### How pressure controls the Poisson's ratio of LiCl (rock salt)

At what pressure does the Poisson's ratio of LiCl (rock salt) reach 0.2508, within 0.0020? Calculations with PBEsol in VASP answer this. We may pick from 0, 2.5, 5 and 7.5 GPa. No other setting can be run.

We start at 0 GPa. The result is 0.2234. Because the first run sat at the end of the range and came out too low, only one side can be searched. 5 GPa is tried next. It yields 0.2462. The change helped, but the target is not reached yet. Next is 7.5 GPa, further along. It gives 0.2538. At this point the search stops. Neither 5 GPa nor 7.5 GPa is within the tolerance, although 0.2508 lies between their results. The two are neighbours. Closest is 7.5 GPa, with 0.2538. Interpolating linearly gives about 6.5 GPa for the target.